The goal is a minimum direct gap of 2.9 eV, with a tolerance of 0.1 eV. We go through 14 films that contain lanthanum one at a time and calculate the minimum direct gap with PBEsol in the unnamed plane-wave code. For each candidate, earlier calculations supply the mean nearest-neighbour distance, shown in the table that follows.

| candidate | crystal structure | film | mean nearest-neighbour distance (Å) |
|---|---|---|---|
| LaZnPO(101) | P4/nmm | 10.9 Å | 2.34 |
| LaOF(0001) | R-3m | 20.1 Å | 2.44 |
| LaScO3(100) | Pnma | 5.8 Å | 2.07 |
| LaAs2(001) | P2_1/c | 10.2 Å | 2.66 |
| LaY3O6(11-20) | P3m1 | 7.4 Å | 2.19 |
| La3YO6(11-20) | P3m1 | 7.7 Å | 2.25 |
| LaSO(110) | Cmce | 5.4 Å | 2.15 |
| La2SbTe3(100) | P4/nmm | 8.8 Å | 3.09 |
| LaAlO3(11-20) | R-3c | 10.7 Å | 1.97 |
| LaNbO4(101) | I4_1/a | 4.9 Å | 1.92 |
| KLaHf2O6(100) | I-42m | 11.4 Å | 2.12 |
| LaBiTeO2(100) | I4mm | 6.1 Å | 2.44 |
| La2O3(0001) | P-3m1 | 6.0 Å | 2.41 |
| LaNiBi(110) | half-Heusler | 4.7 Å | 2.50 |

For films that contain lanthanum, earlier results indicate that the mean nearest-neighbour distance and the minimum direct gap mostly move in opposite directions. The search therefore picks candidates by their mean nearest-neighbour distance.

The first candidate is LaBiTeO2(100), with a minimum direct gap of 0.2 eV.

To bring the result up toward the target, we choose a smaller mean nearest-neighbour distance: LaAlO3(11-20) with 1.97 Å, giving 3.7 eV.

From a straight line through the two latest points, the target lies at a mean nearest-neighbour distance of about 2.08 Å. Among the rest, LaScO3(100) with 2.07 Å is closest. It returns 3.5 eV.

A straight line through the last two results puts the target at a mean nearest-neighbour distance of about 2.37 Å. Of the remaining candidates, LaZnPO(101) comes nearest (2.34 Å) and gives 1.0 eV.

Joining the last two results by a straight line gives a mean nearest-neighbour distance of roughly 2.13 Å. We take KLaHf2O6(100) (2.12 Å), the nearest candidate left, and obtain 3.8 eV.

The last two results suggest, by a linear estimate, a mean nearest-neighbour distance of about 2.19 Å, so the next candidate is LaY3O6(11-20) (2.19 Å). Its result is 3.0 eV.

With this result, the crystal matches the target, and the search finishes.